Out of 13 crystals that contain tellurium, which one has a volume per atom of 19.157 Å³ within 0.600 Å³? Candidates are calculated one at a time with PBE+D3(BJ) in VASP 6.6.1 to answer this. The mean atomic mass, known beforehand for all candidates, is given in the table below.

```json
[
  {"candidate": "Re4Te3S5", "structure": "Pm", "mean atomic mass (u)": 107.3},
  {"candidate": "Ti4TeSe6S", "structure": "Pm", "mean atomic mass (u)": 68.7},
  {"candidate": "TiReTeS3", "structure": "P3m1", "mean atomic mass (u)": 76.3},
  {"candidate": "Pt3Te2Se4", "structure": "P3m1", "mean atomic mass (u)": 128.5},
  {"candidate": "La3ScGa2Te9", "structure": "P31m", "mean atomic mass (u)": 116.6},
  {"candidate": "TaNbTe4", "structure": "P-3m1", "mean atomic mass (u)": 130.7},
  {"candidate": "Fe4Te3S", "structure": "Amm2", "mean atomic mass (u)": 79.8},
  {"candidate": "In3SbTe6", "structure": "R3m", "mean atomic mass (u)": 123.2},
  {"candidate": "GaIn3Te4", "structure": "Pm", "mean atomic mass (u)": 115.6},
  {"candidate": "ZrWTeS3", "structure": "P-6m2", "mean atomic mass (u)": 83.1},
  {"candidate": "Re3Te2Se2Br", "structure": "P-1", "mean atomic mass (u)": 131.5},
  {"candidate": "Zr2Hf3Te4Se6", "structure": "P3m1", "mean atomic mass (u)": 113.5},
  {"candidate": "TaMoTe2S2", "structure": "P3m1", "mean atomic mass (u)": 99.4}
]
```

Among crystals that contain tellurium, earlier results indicate that a higher mean atomic mass usually goes with a larger volume per atom. That trend is used to guide the search.

Starting with Zr2Hf3Te4Se6, the calculation gives 25.959 Å³. As the result lies above the target, the search continues with ZrWTeS3, where the mean atomic mass is lower at 83.1 u, and obtains 20.465 Å³. The last two results, joined by a straight line, suggest a mean atomic mass of about 75.9 u. That makes TiReTeS3 the next choice, with 76.3 u, and it returns 19.658 Å³. Since this meets the target value 19.157 Å³, the search is finished.